**A search among crystals that contain yttrium for a chosen band gap**

Here the question is which of 12 crystals that contain yttrium reaches a band gap of 4.175 eV, give or take 0.200 eV. The band gap is computed for one candidate at a time, with PBE in CP2K 2026.2.

Earlier calculations provide the mean nearest-neighbour distance of all candidates, listed here.

| candidate | structure | mean nearest-neighbour distance (Å) |
|---|---|---|
| LaYTi2O6 | P4/mmm | 2.1124 |
| LuYTa2O8 | P2 | 1.9734 |
| Y2HfTiO7 | Cm | 1.9491 |
| YTaO4 | P-4m2 | 2.0975 |
| YScN2 | P3m1 | 2.1874 |
| YPt3 | Cu3Au type | 2.9128 |
| LiY3Se2S3 | P-62m | 2.5084 |
| YNi2Ge2 | I4/mmm | 2.5244 |
| Y3ClO4 | P4/mmm | 2.3643 |
| Y4GaPd4Bi | P4/m | 2.8567 |
| YAlN2 | R3m | 2.0047 |
| YRh | CsCl type | 2.9749 |

For crystals that contain yttrium, earlier results suggest that the band gap is mostly smaller where the mean nearest-neighbour distance is larger. We use this as a guide.

Starting with LaYTi2O6, we obtain 0.000 eV. Since the result is below the target, the next candidate should have a smaller mean nearest-neighbour distance. We choose Y2HfTiO7 (1.9491 Å), which gives 4.265 eV. That is within the tolerance, so the search ends with this crystal.